For WSiC2 (P3m1), we look for the pressure that gives a volume per atom of 10.80 Å³ within 0.03 Å³. Each run is a calculation with PBEsol in VASP 6.6.1. Calculations can be carried out only at the following settings: 0, 4, 8 and 16 GPa.

We begin at 0 GPa and obtain 11.44 Å³. Because the current value is too high and pressure lowers the volume per atom, the setting is moved accordingly. The run at 4 GPa gives 11.26 Å³.

According to a straight line through the last two points, the target lies at roughly 14.2 GPa. At 16 GPa, the nearest available setting, the value is 10.79 Å³. This agrees with the target of 10.80 Å³ within the tolerance, which concludes the search after three runs.

For reference, the following table summarises every run in the sequence in which it was performed.

| pressure (GPa) | volume per atom (Å³) |
|---|---|
| 0 | 11.44 |
| 4 | 11.26 |
| 16 | 10.79 |